Among sheets that contain hafnium, a crystal with the wanted ionisation energy

The task is to find, among 10 sheets that contain hafnium, a crystal whose ionisation energy lies within 0.03 eV of 6.39 eV. Candidates are calculated one after the other with PBE0@PBE in GPAW 26.7.0. Before these calculations, the structures were relaxed with r2SCAN+D3(BJ).

Values of the band gap for all candidates come from earlier calculations and are shown here.

```
candidate                      form  band gap (eV)
HfSe2                  single layer           2.12
HfS2                   single layer           2.90
Hf2Se3S                single layer           2.15
HfSeS       turned 180°, Se over Hf           2.29
Zr2Hf3SeS9             single layer           2.72
Hf3Se5S                    2 layers           2.14
Hf2SeS3                    2 layers           2.45
ZrHf4Se10              single layer           2.07
HfS3                   single layer           2.75
ZrHf3Se8                   2 layers           1.95
```

Earlier results for sheets that contain hafnium show that those with a larger band gap mostly have a higher ionisation energy. This guides the choice of the next candidate.

For the first candidate, HfS3, the calculated ionisation energy is 6.83 eV.

This is too high, so a crystal with a smaller band gap is next: HfSeS, whose band gap is 2.29 eV. It gives 6.62 eV.

The result lies above the target. The next candidate therefore has a smaller band gap: ZrHf4Se10, at 2.07 eV, which gives 6.37 eV.

The crystal therefore meets the condition, and no further candidates need to be checked.